# Searching over the strain along [0001] under uniaxial stress for a target volume per atom in Ga3AlN4 (P3m1)

Here the aim is to adjust the strain along [0001] under uniaxial stress until the volume per atom of Ga3AlN4 (P3m1) comes within 0.01 Å³ of 11.21 Å³. Each run is a calculation with PBEsol in VASP 6.6.1. It should be kept in mind that runs are possible at -1.6, -0.8, 0, +0.8 and +1.6 % and at no other settings.

We begin at 0 % and obtain 11.14 Å³. The current value is too low. From physics we expect the following: stretching a crystal usually gives it more volume. Following this, we continue with +1.6 % and obtain 11.25 Å³. A straight line through the last two results reaches the target at about +1.02 %. The nearest available setting is +0.8 %, which gives 11.19 Å³. This search finds no suitable setting. The target of 11.21 Å³ lies between the results of the neighbouring settings +0.8 % and +1.6 %, and both are outside the tolerance. The result of +0.8 %, 11.19 Å³, is the closer one. If we draw a straight line between the two results, it reaches the target at about +1.07 %.